The share of N replaced by P is varied until the in-plane Young's modulus of BN (single layer) comes to 283.5 N/m, within 7.0 N/m. The runs use LDA in CP2K 2026.2. The search is limited to the settings 0, 25, 50, 75 and 100 %, since runs are possible there and nowhere else.

The search starts at 75 %. The result is 158.4 N/m. That is too low. One run does not show which way to go, so a second run is made at 100 %. It gives 140.6 N/m. The last step went the wrong way. The next run is on the other side, at 50 %, and gives 182.7 N/m. That step went the right way, though not far enough. A run at 0 %, further in the same direction, gives 282.2 N/m. That meets the target within the tolerance, so the search finishes with four runs.